### Selection from crystals of four elements by transverse speed of sound

Among 13 crystals of four elements, one with a transverse speed of sound of 2.058 km/s, within 0.080 km/s, was to be found. Candidates were calculated one at a time with MACE-MPA-0 in MACE. For each candidate, the mean atomic mass, which was known beforehand, is given in the following table.

```
candidate    structure  mean atomic mass (u)
MnPd2Pt2Ru3       Pmmm                 120.1
CuGeBiSe           R3m                 106.0
Ba2SrSn3O9        Cmmm                  57.5
Ca2TiPbO6       P4/mmm                  43.1
NbPbAsO6          P312                  52.3
Si2Ge3Sn2C        Pmm2                  65.4
SiGe2SnO8         Imm2                  35.0
Ti4In2CO         P-3m1                  56.1
LaScSi2O7           C2                  32.0
NiCu4PdSn2        Pmm2                  82.1
RbMgHBr2          Pmmm                  54.1
LuBi2ClO4       P4/mmm                  86.5
TaNbMo2P4         Amm2                  73.7
```

For crystals of four elements, a higher mean atomic mass has been found in earlier results to go mostly with a lower transverse speed of sound. The choice was guided by this. First, Ba2SrSn3O9 was calculated, with a result of 3.529 km/s. Too high a result was obtained, and the next candidate, CuGeBiSe, was picked for its higher mean atomic mass of 106.0 u. Its result is 1.495 km/s. By a linear estimate through the last two results, the target lies at a mean atomic mass of about 92.6 u. Among the remaining candidates, LuBi2ClO4 is closest, at 86.5 u, and gave 1.905 km/s. From a straight line through the last two results, a mean atomic mass of about 79.2 u would be needed. NiCu4PdSn2, with 82.1 u, is the closest of those left and gave 2.042 km/s. This lies within the tolerance, and the search was stopped after four runs, with this crystal as the result.